Searching among crystals of space group P4mm that contain oxygen for a given minimum direct gap

The goal is a crystal with a minimum direct gap of 1.521 eV, within 0.030 eV, from among 12 crystals of space group P4mm that contain oxygen. Each candidate is computed separately using LDA (VWN) in FLEUR MaX-R8.1. Prior to the calculations, each structure was relaxed using rev-vdW-DF2. The table gives the known mean atomic mass for every candidate.

| candidate | mean atomic mass (u) |
|---|---|
| MgSnO2 | 43.8 |
| ZnSnO2 | 54.0 |
| CdSn3O4 | 66.6 |
| SnPbO2 | 89.5 |
| CdPb3O4 | 99.8 |
| MgCdPb2O4 | 76.9 |
| MgPbO2 | 65.9 |
| MgGeO2 | 32.2 |
| SnPbO3 | 74.8 |
| PbZrO3 | 69.3 |
| PbTiO3 | 60.6 |
| CdPbO2 | 87.9 |

Earlier results for crystals of space group P4mm that contain oxygen show that those with a higher mean atomic mass mostly have a smaller minimum direct gap. This guides the choice.

Starting with MgGeO2, the result is 2.117 eV. To bring the value down, a candidate with a higher mean atomic mass is taken: PbTiO3, at 60.6 u. The result is 2.170 eV. Contrary to the expected tendency, PbTiO3 lies further from the target than before. The mean atomic mass alone does not decide the outcome, and the search goes on. A value above the target calls for a higher mean atomic mass. The choice is SnPbO2, whose mean atomic mass is 89.5 u, and its result is 1.835 eV. The result exceeds the target. The next candidate should have a higher mean atomic mass, and CdPb3O4, at 99.8 u, is chosen. It yields 1.524 eV. This crystal is the one sought, and the search ends.